A crystal with the target minimum direct gap among crystals that contain tellurium

Among 15 crystals that contain tellurium, I searched for one with a minimum direct gap of 0.246 eV, to within 0.040 eV, calculating candidates one by one with HSE06 in VASP. The geometries come from an earlier relaxation with r2SCAN+rVV10.

Below are the candidates with their known mean atomic mass.

```json
[
  {"candidate": "Pb4Bi2Te2S5", "structure": "R-3m", "mean atomic mass (u)": 127.87},
  {"candidate": "InGeTe3", "structure": "P-31m", "mean atomic mass (u)": 114.05},
  {"candidate": "GeBi4Te6S", "structure": "P-3m1", "mean atomic mass (u)": 142.18},
  {"candidate": "ScGe2BiTe5", "structure": "R3m", "mean atomic mass (u)": 115.24},
  {"candidate": "PbTe", "structure": "P6_3mc", "mean atomic mass (u)": 167.40},
  {"candidate": "ScGeBi3Te7", "structure": "P3m1", "mean atomic mass (u)": 136.48},
  {"candidate": "Bi2Te2S", "structure": "R-3m", "mean atomic mass (u)": 141.04},
  {"candidate": "Pb4Sb2Te2S5", "structure": "R-3m", "mean atomic mass (u)": 114.45},
  {"candidate": "Sn8TeO7", "structure": "Cm", "mean atomic mass (u)": 74.33},
  {"candidate": "WMoTeSe3", "structure": "P-3m1", "mean atomic mass (u)": 107.38},
  {"candidate": "Sc6Sn3Te11Se", "structure": "Cm", "mean atomic mass (u)": 100.40},
  {"candidate": "GeBiSbTe4", "structure": "Cm", "mean atomic mass (u)": 130.54},
  {"candidate": "Te2C", "structure": "Pbcn", "mean atomic mass (u)": 89.07},
  {"candidate": "Sc2Ge2Te5", "structure": "P-3m1", "mean atomic mass (u)": 97.02},
  {"candidate": "GeAs4Te6S", "structure": "P-3m1", "mean atomic mass (u)": 97.50}
]
```

Among crystals that contain tellurium, a higher mean atomic mass has mostly gone with a smaller minimum direct gap in earlier results, so I let that guide which candidate to try.

Starting with Pb4Sb2Te2S5, I obtain a minimum direct gap of 0.643 eV. The result is too high. Next is ScGeBi3Te7, whose mean atomic mass is higher at 136.48 u, and it gives 1.178 eV. The rule of thumb fails for ScGeBi3Te7: the result moved away from the target. Clearly the mean atomic mass is not all that matters. I keep searching. To bring the value down I go to a higher mean atomic mass: PbTe at 167.40 u gives 0.242 eV. That matches the target of 0.246 eV, so the search ends here after three runs.